This section asks which thickness of a hydrogen-capped film with (110) faces gives SiC (zinc blende) a minimum direct gap of 3.869 eV, within 0.060 eV, and answers it with HSE06@PBE calculations in GPAW 26.7.0. Before these calculations, the structures were relaxed with PBE. Calculations can be done at 4.6, 7.7, 10.8 and 13.9 Å and at no other setting.

The search begins at 13.9 Å, with a result of 2.685 eV. A value that is too low at the outermost setting leaves a single direction open. The search therefore continues with 10.8 Å and obtains 2.845 eV.

The last change went the right way without reaching the target. Continuing to 7.7 Å gives 3.147 eV. The last step went the right way but not far enough, so the next run is at 4.6 Å, further on. It gives 3.856 eV. The result lies close enough to 3.869 eV, so the search stops after four runs.